# Tuning the electron affinity of Li2BrCl (P4/mmm) by thickness of a film with (110) faces

The thickness of a film with (110) faces is sought at which the electron affinity of Li2BrCl (P4/mmm) comes to 1.373 eV, to within 0.007 eV. Runs use TPSS with VASP 6.6.1. Before these calculations, all structures had been relaxed with PBE. The entries for this crystal cover 5.3, 10.7, 16 and 21.4 Å and no other settings.

The search begins at 16 Å with a result of 1.333 eV. Since the result falls short of the target and a single run cannot show the direction, 5.3 Å is tried next. The result is 1.450 eV. Between 5.3 Å and 16 Å lies the target. At 10.7 Å, the result is 1.369 eV. The result meets the target of 1.373 eV within the tolerance. The search is complete.